This search goes through 10 crystals of space group R3 that contain silicon to find one with a formation energy of -0.3861 eV/atom, within 0.0400 eV/atom. The formation energy is calculated for one candidate at a time, using r2SCAN in the unnamed code. From previous calculations, we already know the volume per atom of every candidate. They are listed below.

```
candidate    volume per atom (Å³)
Co4SiGe3                     11.6
Si13Ge                       20.3
Ru8SiGe7                     14.1
Ni4Si3Sn                     12.5
Ni4PtSi3                     11.8
Si13C                        18.4
SiBPN4                       11.7
Co3IrSi4                     11.3
Co4Si3Ge                     10.9
Zn4SiGe3O12                   9.2
```

In earlier results for crystals of space group R3 that contain silicon, the crystals with a higher formation energy were mostly the ones with a larger volume per atom, so we use the volume per atom to guide the search.

Our first calculation is for Co3IrSi4. The result is -0.4975 eV/atom. Since that falls short, we go for a larger volume per atom. Ni4PtSi3, with a volume per atom of 11.8 Å³, gives -0.4128 eV/atom. This is close enough to the target of -0.3861 eV/atom, so the search ends with this crystal after two runs.